Picking a crystal by volume per atom from among crystals of space group R-3m

We have 10 crystals of space group R-3m, and we want the one whose volume per atom comes to 22.908 Å³, give or take 0.500 Å³. Each candidate gets its own PET-OMat-S calculation in UPET. We don't have to calculate the mean atomic mass. It is already known for all candidates:

| candidate | mean atomic mass (u) |
|---|---|
| CuAuTe2 | 129 |
| RuMo | 99 |
| Fe5Co3Pt2 | 85 |
| Zr2Hf3C5 | 78 |
| Li2Cd4NiPt | 90 |
| Nb3V2N5 | 45 |
| Rb4Au7Sn2 | 151 |
| LaTaP2Cl2 | 75 |
| ZrVN2 | 43 |
| NaGaO2 | 31 |

Among crystals of space group R-3m, earlier results show that a higher mean atomic mass mostly comes with a larger volume per atom. This guides which candidate we try next.

We start with ZrVN2, and its volume per atom comes out as 10.543 Å³.

With the value below the target, RuMo is tried next for its higher mean atomic mass of 99 u. The result is 14.773 Å³.

This is below the target. The next crystal is Rb4Au7Sn2, whose mean atomic mass of 151 u is higher. It gives 31.830 Å³.

A straight line through the last two results puts the target at a mean atomic mass of about 124 u. Of the crystals left, CuAuTe2 comes closest with 129 u, and it gives 22.507 Å³.

So this crystal is the one we wanted, and we are done.